Reaching a chosen mean nearest-neighbour distance in TiSiC2 (R3m) by adjusting biaxial strain in the (0001) plane

The question here concerns TiSiC2 (R3m): what biaxial strain in the (0001) plane brings its mean nearest-neighbour distance to 1.9244 Å, give or take 0.0009 Å? Calculations with PBEsol, carried out in Quantum ESPRESSO, provide the answer. A run is possible at each of -0.75, 0, +0.75 and +1.5 %, and these are the only settings we can use.

The search opens with a run at 0 %, and the result is 1.9272 Å.

The result up to this point is too high. It is known that stretching a crystal usually moves its atoms apart, so the setting has to be shifted accordingly, and with −0.75 % the calculation gives 1.9226 Å. Between the neighbouring settings −0.75 % and 0 % the result passes the target of 1.9244 Å, but neither of them lands within the tolerance. The search therefore stops here, with −0.75 % as the closest setting at 1.9226 Å. Drawing a straight line between the two results, one would expect to hit the target at about −0.46 %.